Calculations with PET-OMat-S in UPET were used to determine at which share of Ge replaced by Si the lattice parameter b of HfMn3Fe3Ge6 (P2) came to 7.8262 Å, within 0.0100 Å. Only the settings 0, 16.7, 66.7, 83.3 and 100 % were available for the runs.

Starting at 0 %, the first result was 8.1048 Å.
At the outermost setting the value was too high. This left the settings on one side only, and of these 16.7 % was taken next. It gave 8.0726 Å.
The change had been in the right direction but too small, so 66.7 % was tried next and gave 7.8541 Å.
That step moved towards the target without reaching it, and a run further on, at 83.3 %, gave 7.8279 Å.
The search was complete after four runs, with 7.8279 Å at 83.3 % meeting the target of 7.8262 Å.